The question addressed here is which pressure gives BN (P-6m2) a bulk modulus of 138.7 GPa, with a tolerance of 2.0 GPa. The answer is obtained from rev-vdW-DF2 calculations in Quantum ESPRESSO 7.5. The set of admissible settings is restricted to 0, 1.5, 3 and 6 GPa.

The search begins at 1.5 GPa, where the result is 152.2 GPa. As the value is too high and its dependence on the setting is not yet known, the next run is made at 3 GPa, with the result 164.3 GPa.

The straight line through the two latest results crosses the target at about −0.2 GPa. Accordingly, the next run is made at 0 GPa, the closest available setting. It gives 138.4 GPa. This is sufficiently close to 138.7 GPa, and the search concludes at this point.